I had 13 crystals that contain caesium and wanted one with a density of 4.616 g/cm³, give or take 0.300 g/cm³. Using PBE in VASP, I calculated the density for one candidate after another. Here is the mean atomic mass of each candidate, known in advance:

```
candidate           mean atomic mass (u)
CsIr2 (I4/mmm)                       172
CsBr2 (P4/nmm)                        98
Cs3KSb (Pm-3m)                       112
CsSn2 (R-3m)                         123
CsLa3 (P6_3/mcm)                     137
Cs3B (Im-3m)                         102
CsSn2N3 (P6/mmm)                      69
CsBe3Ag (Pmmm)                        54
CsI (zinc blende)                    130
CsB2 (P1)                             52
CsOs2 (F-43m)                        171
CsRe (CsCl type)                     160
CsTlSe2 (P6_3/mmc)                   124
```

To pick the next candidate, I leaned on a pattern seen in earlier results for crystals that contain caesium: where the mean atomic mass is higher, the density is mostly higher as well.

I started with CsTlSe2, which gives 6.068 g/cm³. Since the value is too high, I chose Cs3B, with a mean atomic mass of 102 u, which is lower. The result is 2.819 g/cm³. A straight line through the last two results puts the target at a mean atomic mass of about 114 u. Of the remaining candidates, Cs3KSb comes nearest (112 u), and it gives 2.128 g/cm³. With Cs3KSb, the value went the wrong way despite the rule of thumb. Clearly the mean atomic mass is not the whole story, and the search continues. Falling short of the target, I turned to a crystal with a higher mean atomic mass, CsSn2 at 123 u. It gives 4.478 g/cm³. So this is the crystal the search was meant to find.